We look for the pressure at which the lattice parameter b of GaInO3 (C2/m) reaches 3.2238 Å, within 0.0020 Å, and answer this with PET-OMat-S+D3(BJ) calculations in UPET 0.3.1. We restrict the search to 0, 2.5, 5 and 10 GPa, since the setup allows runs at these settings only.

The first run, at 2.5 GPa, gives 3.2363 Å. The last run leaves the value too high. It is known that pressure usually shortens the lattice parameters. Accordingly, the next run takes 5 GPa, giving 3.2237 Å. The result matches 3.2238 Å within the tolerance, and the search stops after two runs. If we interpolate between the runs, exactly 3.2238 Å falls at about 4.98 GPa.